The aim was to find which of 10 crystals of space group R3c that contain oxygen had a band gap of 5.2 eV, within 0.2 eV. The band gap was calculated for one candidate at a time with SCAN in VASP 6.6.1. The structures used here had first been relaxed with r2SCAN. The mean atomic mass of every candidate was already known and is listed below.

| candidate | mean atomic mass (u) |
|---|---|
| ScAlO3 | 24 |
| AgNbO3 | 50 |
| MgZrO3 | 33 |
| MgTiO3 | 24 |
| BiFeO3 | 63 |
| InFeO3 | 44 |
| ZnGeO3 | 37 |
| MgSiO3 | 20 |
| GaFeO3 | 35 |
| AlFeO3 | 26 |

Earlier results for crystals of space group R3c that contain oxygen showed that those with a higher mean atomic mass mostly had a smaller band gap. This guided the choice of candidates.

The search started from BiFeO3, which gave 1.8 eV.

Being too low, this pointed to a crystal with a lower mean atomic mass. The choice was ZnGeO3, with 37 u, and it gave 2.3 eV.

Since the value was too low, MgSiO3 was calculated next, as its mean atomic mass of 20 u was lower. The result was 6.4 eV.

Being too high, this pointed to a crystal with a higher mean atomic mass. The choice was ScAlO3, with 24 u, and it gave 5.2 eV.

The value was within the tolerance, so this crystal was taken as the result of the search.